For ZrTi2VC4 (Pmmm), the biaxial strain in the (001) plane is sought at which the density equals 5.60 g/cm³ to within 0.01 g/cm³. The density is calculated with PBE using GPAW. The accessible settings are limited to -3.6, -2.4, -1.2 and 0 %, and the answer is therefore confined to these values.

The series began at -3.6 %, with a result of 5.89 g/cm³.

Since the value so far is too high and stretching a crystal usually lowers its density, the search continued with -2.4 %. This run gave 5.79 g/cm³.

The last two results, joined by a straight line, indicate roughly -0.1 %. At 0 %, the closest setting, the result was 5.59 g/cm³.

The target is thus met within the tolerance, and the search concludes.